**Finding a target electron affinity among films with (010) faces**

In this exercise I search 12 films with (010) faces for an electron affinity of 2.881 eV, within 0.090 eV, calculating one candidate at a time with PBEsol in GPAW.

The table below lists the band gap of each candidate, taken from earlier calculations.

\begin{tabular}{lrrr}
\hline
candidate & crystal structure & film & band gap (eV) \\
\hline
Li2AgCl3(010) & Immm & 7.9 Å & 2.963 \\
AlInAsP(010) & Cc & 8.2 Å & 1.270 \\
Pb6Te3Se2S(010) & C2/m & 19.9 Å & 0.337 \\
ZrO2(010) & Pnma & 6.0 Å & 4.887 \\
BaCSNCl(010) & P2\_1/m & 4.6 Å & 4.138 \\
Ga3InP4(010) & Cm & 9.8 Å & 0.965 \\
Bi2Sb2Te3Se3(010) & C2/m & 6.3 Å & 0.151 \\
Si2As2O(010) & Cmc2\_1 & 12.6 Å & 0.504 \\
SrCa3O4(010) & C2/m & 8.6 Å & 1.996 \\
Ge4Te2SeS(010) & Cm & 10.0 Å & 0.590 \\
Al4SbAs2P(010) & Cm & 6.1 Å & 0.145 \\
Y2Si2O7(010) & P2\_1/c & 5.4 Å & 3.764 \\
\hline
\end{tabular}

Earlier results for films with (010) faces show that those with a larger band gap mostly have a smaller electron affinity. I use this to choose the next candidate. I begin the search with SrCa3O4(010) and obtain 1.417 eV. Since the value is too low, I move to Al4SbAs2P(010), whose band gap is smaller at 0.145 eV. The result is 5.150 eV. By a straight line through the two latest results, the target should lie at a band gap near 1.270 eV. The remaining crystal closest to this is AlInAsP(010) (1.270 eV). Its result is 4.092 eV. After three runs, I have not found the crystal I am looking for. The results so far and the rule that guided the search put its band gap between 1.270 eV and 1.996 eV, but none of the candidates I have not yet tried falls in that range. The closest result was for AlInAsP(010), at 4.092 eV.